Calculations with PBEsol in VASP were used to determine the biaxial strain in the (010) plane at which the strain normal to the plane of Al2GaInO6 (Cm) reaches -0.43 %, within 0.09 %. No settings other than -1.5, -0.75, +0.75 and +1.5 % were considered in the calculations.

At -0.75 %, the first run yields 0.47 %. The next run used +0.75 %, which gave -0.44 %. This setting was chosen on the side indicated by physics, since a crystal that is stretched in a plane usually gets thinner across it and the preceding value was too high.

This value lies within the tolerance, so the search was concluded after two runs. From an interpolation between the runs, exactly -0.43 % is expected at about +0.734 %.